At which biaxial strain in the (10-10) plane does the density of LaCuO2 (R-3m) come to 5.65 g/cm³, within 0.01 g/cm³? This is answered by PBEsol+D3(BJ)-ATM calculations carried out in the unnamed code. Calculations can be carried out only at -1.6, -0.8, 0, +0.8 and +1.6 %.

Starting at 0 %, the result is 5.60 g/cm³. It is known that stretching a crystal usually lowers its density. With the current value too low, -0.8 % was therefore chosen next, and 5.65 g/cm³ was obtained. The target of 5.65 g/cm³ is thus met within the tolerance, and the search is concluded after two runs.